The question here is which of 10 crystals of space group P2/m that contain cobalt has a Fermi velocity of 2.3 ×10⁵ m/s to within 0.1 ×10⁵ m/s. We calculate the Fermi velocity candidate by candidate with PBE, using VASP. The following table collects the volume per atom for each candidate, as obtained in earlier calculations.

| candidate | volume per atom (Å³) |
|---|---|
| Ti2CoMo | 14.5 |
| Fe2CoCu | 11.6 |
| MnFe2Co | 11.4 |
| CoCu2Ag | 13.3 |
| CoNi2Pt | 12.3 |
| Fe2CoPt | 12.8 |
| MnFeCo2 | 11.5 |
| MnFeCoNi | 11.1 |
| Fe2CoPd | 12.7 |
| CoNiCu2 | 11.4 |

In earlier results for crystals of space group P2/m that contain cobalt, candidates with a larger volume per atom mostly also had a higher Fermi velocity, so we let the volume per atom steer the search.

The first candidate is Fe2CoPd, with a Fermi velocity of 2.8 ×10⁵ m/s. Since the value is too high, the next candidate should have a smaller volume per atom. We chose MnFeCoNi, with 11.1 Å³, and found 2.1 ×10⁵ m/s. A linear estimate from the two latest results points to a volume per atom around 11.6 Å³, and Fe2CoCu (11.6 Å³) is the nearest candidate still left. It gives 3.0 ×10⁵ m/s. Being above the target, this calls for a candidate with a smaller volume per atom. MnFe2Co, at 11.4 Å³, gives 2.3 ×10⁵ m/s. We find 2.3 ×10⁵ m/s for MnFe2Co, which is within tolerance, so the search stops after four runs.